We seek the share of Si replaced by Ge for which the calculated formation energy of NaGaSi2O6 (C2/c) equals −2.052 eV/atom within 0.030 eV/atom. All runs use PBEsol in VASP. Calculations are available only at the following settings: 0, 25, 50, 75 and 100 %.

The first run, at 0 %, gives −2.552 eV/atom.

An extreme setting was used first, and the value it produced is below the target. Because no setting lies further out, the search proceeds inward to 25 %, which gives −2.377 eV/atom.

The last two results, joined by a straight line, meet the target at about 71 %. At 75 %, the available setting closest to this, the result is −2.033 eV/atom.

The result lies within the tolerance of the target value, and the search stops after three runs.